I looked for a crystal among 11 crystals with the fcc structure with a longitudinal speed of sound of 6.121 km/s, give or take 0.100 km/s. Each candidate was calculated in turn with SevenNet-l3i5 in SevenNet. For each candidate, the volume per atom from earlier calculations is as follows.

```
candidate  volume per atom (Å³)
Pd                        15.46
Re                        15.12
Pt                        15.73
Ni                        10.83
Ru                        13.98
Cu                        11.79
Ag                        18.07
Th                        32.12
Au                        18.13
Ca                        42.28
Tc                        14.64
```

In earlier results for crystals with the fcc structure, the longitudinal speed of sound is mostly lower when the volume per atom is larger. This trend guides the choice. The first candidate is Pd, and its longitudinal speed of sound comes out as 4.554 km/s. Too low. I moved to Ni, whose volume per atom is smaller at 10.83 Å³, and got 6.065 km/s. With 6.065 km/s, Ni reaches the target of 6.121 km/s. I needed two runs.